The aim here is to find the share of W replaced by Mo at which TaW3Se8 (Pmm2) has a formation energy of −0.7014 eV/atom, within 0.0070 eV/atom. The formation energy was calculated with r2SCAN+D3(BJ) in VASP 6.6.1. Only the settings 0, 33.3, 66.7 and 100 % are accessible in these calculations.

A first run at 66.7 % gives −0.7537 eV/atom. This lies below the target. To learn in which direction the value changes, a second run was made at 33.3 %, giving −0.7186 eV/atom. The value approached the target without reaching it, so the next run is further along, at 0 %. This yields −0.6827 eV/atom. The search ends without a setting that satisfies the tolerance. Although the target of −0.7014 eV/atom falls between the results at 0 % and 33.3 %, both miss it by more than the tolerance. The nearer result is that of 33.3 %, at −0.7186 eV/atom, and interpolating linearly gives about 17 %.